Goal for SiGe (Ama2): find the thickness of a hydrogen-capped film with (010) faces at which its electron affinity reaches 3.66 eV, within 0.03 eV. We calculate this with PBE in VASP. The structures used here were relaxed with PBEsol first. The available settings are limited to 5.5, 11.1, 16.6 and 22.2 Å, and the answer must be sought among these.

Starting point 5.5 Å, result 3.29 eV. First run was at the edge of the available settings, and the value fell short. That leaves only settings on one side to try. Running 11.1 Å next: 3.67 eV. That is within the tolerance, so the search stops here after two runs.